The strain along [1-100] under uniaxial stress at which Nb3Te4 (P6_3/m) reaches a target mean nearest-neighbour distance

This section records a search for the strain along [1-100] under uniaxial stress that brings the mean nearest-neighbour distance of Nb3Te4 (P6_3/m) to 2.7944 Å, with a tolerance of 0.0005 Å. All runs use r2SCAN in VASP 6.6.1. Calculations are available only at the following settings: -3, -2, -1 and 0 %.

A first calculation at 0 % gives 2.8043 Å.

It is known that stretching a crystal usually moves its atoms apart. With the current value too high, the next run therefore uses −2 % and returns 2.7981 Å.

The last two runs, joined by a straight line, point to about −3.2 %. The nearest setting that can be used is −3 %, giving 2.7944 Å.

As this falls within the tolerance, the search is complete.